## Finding the biaxial strain in the (110) plane at which Ba2SrCaTi4O12 (I4/mmm) reaches a target mean nearest-neighbour distance

Our aim is to find the biaxial strain in the (110) plane at which Ba2SrCaTi4O12 (I4/mmm) has a mean nearest-neighbour distance of 2.101 Å, within 0.002 Å. To this end we carry out a series of LDA calculations in the unnamed plane-wave code. Here the choice is limited: a run can be performed at -2, -1, 0, +1 and +2 %, and at no other setting.

At -2 %, the first calculation gives a value of 2.059 Å. We know that stretching a crystal usually moves its atoms apart. With the current value too low, this points us toward -1 %, and the run there gives 2.073 Å. Fitting a straight line to the last two points, we expect the target at about +1.0 %, so the next run is at +1 %, the nearest available setting. It yields 2.093 Å. By a linear estimate from the last two runs, the target should lie at about +1.8 %. The run at +2 %, the nearest setting available, gives 2.100 Å. Since this is within the tolerance of the target, the search ends at this point.